### Searching crystals that contain selenium for a wanted electronic permittivity

Which of 10 crystals that contain selenium has an electronic permittivity of 12.161, within 0.100? We calculate the electronic permittivity for one candidate at a time with PBEsol in the unnamed plane-wave code.

Each candidate's band gap has been calculated before, and the values are gathered here.

| candidate | structure | band gap (eV) |
|---|---|---|
| Zn3CdSeS3 | P3m1 | 1.316 |
| In2SeS | Pmn2_1 | 0.597 |
| BaYSe2F | P4/mmm | 1.451 |
| AlCuSe2 | R-3m | 0.913 |
| Sc3AgAs2Se2 | P-4m2 | 1.007 |
| TaCu3SeS3 | R3m | 1.767 |
| Zn3BeSe4 | P-43m | 1.855 |
| Zn3CdSeS3 | R3m | 1.432 |
| TaCu3Se3S | R3m | 1.577 |
| Na2SeO4 | Fddd | 3.538 |

Earlier work on crystals that contain selenium suggests a helpful rule for them: where the band gap is larger, the electronic permittivity is mostly lower. This guides the choice.

1. First up is Sc3AgAs2Se2, which gives 8.257.
2. That is too low, so we turn to a crystal with a smaller band gap: In2SeS, whose band gap is 0.597 eV. It gives 12.149.

That settles it: this is the crystal the search set out to find.